**GeC (P-6m2): the share of Ge replaced by Si needed for a target mean nearest-neighbour distance**

Target: a mean nearest-neighbour distance of 1.7713 Å, within 0.0020 Å, for GeC (P-6m2). Setting varied: share of Ge replaced by Si. Method: PBEsol in VASP. The accessible settings are limited to 0, 16.7, 50, 83.3 and 100 %.

Run one, at 0 %: 1.7878 Å. Starting from an end of the range gave a value that was too high. All remaining settings lie on one side, and 50 % is next. The result is 1.7705 Å. This matches the target within the tolerance. The search ends here, after two runs. Exactly 1.7713 Å would follow at about 47.7 %, by interpolation between the runs.